Calculations with VASP 6.6.1, using r2SCAN, are performed candidate by candidate in order to find which of 10 crystals of three elements has a longitudinal speed of sound of 2.44 km/s, within 0.20 km/s. Previous calculations provide the mean nearest-neighbour distance for all of the candidates. These values are given below.

| candidate | mean nearest-neighbour distance (Å) |
|---|---|
| Pb3SeS2 (P-3m1) | 3.0084 |
| Al3GaSb4 (Amm2) | 2.6695 |
| B3P2N (P3m1) | 1.7735 |
| KCdF3 (cubic perovskite) | 2.3815 |
| AlIn3N4 (Pm-3m) | 2.2739 |
| Al4Sb3P (Pmm2) | 2.5309 |
| Ca3MgSe4 (Pm-3m) | 2.9223 |
| MgVO2 (C2/m) | 2.0846 |
| CsPbI3 (cubic perovskite) | 3.4376 |
| KClO3 (R3m) | 1.7688 |

The choice is guided by earlier results for crystals of three elements, in which the longitudinal speed of sound is mostly lower where the mean nearest-neighbour distance is larger.

The calculation for Al3GaSb4, the first candidate, yields 4.70 km/s. The value lies above the target, and Pb3SeS2, whose mean nearest-neighbour distance of 3.0084 Å is larger, is tried next. The result is 3.61 km/s. Joining the last two results by a straight line suggests a mean nearest-neighbour distance near 3.3722 Å. Among those left, CsPbI3 (3.4376 Å) is the nearest and gives 2.41 km/s. As the value lies within the tolerance of the target, this crystal is the one sought, found after three runs.